## Thickness of a hydrogen-capped film with (001) faces and the minimum direct gap of Si (diamond): locating a target value

Exercise: at which thickness of a hydrogen-capped film with (001) faces does the minimum direct gap of Si (diamond) reach 2.732 eV, within 0.070 eV? We answer this with calculations using HSE06@PBE in GPAW. Structure relaxation was done earlier, with PBEsol. The allowed settings are 5.4, 10.9, 16.3 and 21.7 Å. We cannot run a calculation at any other setting.

The first setting is 10.9 Å. The value there is 1.818 eV. This is too low. One run does not show which way to go. So a second run is made at 16.3 Å. It gives 1.520 eV.

This is further from the target than before. So we go the other way, to 5.4 Å. There we get 2.738 eV. The result lies within the tolerance. We are done after three runs.